At what strain along [0001] under uniaxial stress does the density of Nb3Co7Mo3 (R3m) reach 10.13 g/cm³, to within 0.01 g/cm³? We answer this with calculations using LDA in the unnamed plane-wave code. We can carry out runs at -2, -1, 0, +1 and +2 % and at no other settings.

The search opens with a run at 0 %, which gives 10.07 g/cm³. So far the value is too low. Physics gives a clear hint here: stretching a crystal usually lowers its density. Following that hint, we move to -2 % and obtain 10.17 g/cm³. A linear estimate from the last two runs puts the target near -1.2 %. The nearest setting we can use is -1 %, and it gives 10.12 g/cm³. This result lies within the tolerance, which completes the search.